# Sheets that contain hafnium: selection by band gap

Which of 9 sheets that contain hafnium has a band gap of 0.919 eV, within 0.070 eV? To answer this, the band gap is calculated for one candidate at a time with LDA in SIESTA. For each candidate, the mean nearest-neighbour distance is known from earlier calculations and is given here.

| candidate | form | mean nearest-neighbour distance (Å) |
|---|---|---|
| HfPtTe2S2 | single layer | 2.52 |
| HfTeS2 | single layer | 2.56 |
| HfVTe4 | single layer | 2.74 |
| HfVS4 | single layer | 2.39 |
| Hf2BrN2Cl | single layer | 2.31 |
| HfBrN | 2 layers | 2.34 |
| Hf3TeSeS4 | single layer | 2.55 |
| HfVSe4 | single layer | 2.54 |
| HfSeS | 3 layers | 2.56 |

For sheets that contain hafnium, earlier results indicate that the band gap is mostly smaller where the mean nearest-neighbour distance is larger. This trend guides the choice.

1. Calculation begins with Hf2BrN2Cl, which gives 2.076 eV.
2. A larger mean nearest-neighbour distance is needed after this high result, and HfPtTe2S2, at 2.52 Å, is calculated next, giving 0.000 eV.
3. The last two results, on a straight line, point to a mean nearest-neighbour distance near 2.43 Å. Among the candidates not yet calculated, HfVS4 (2.39 Å) lies nearest and gives 0.000 eV.
4. Since the result falls short of the target, the next candidate is HfBrN, with a smaller mean nearest-neighbour distance of 2.34 Å. Its result is 1.807 eV.

The search ended without a match. Based on the results gathered and the rule that guided the search, the wanted crystal was expected to have a mean nearest-neighbour distance between 2.34 Å and 2.39 Å, yet none of the untried candidates fell within that range. The closest result was that of HfBrN, at 1.807 eV.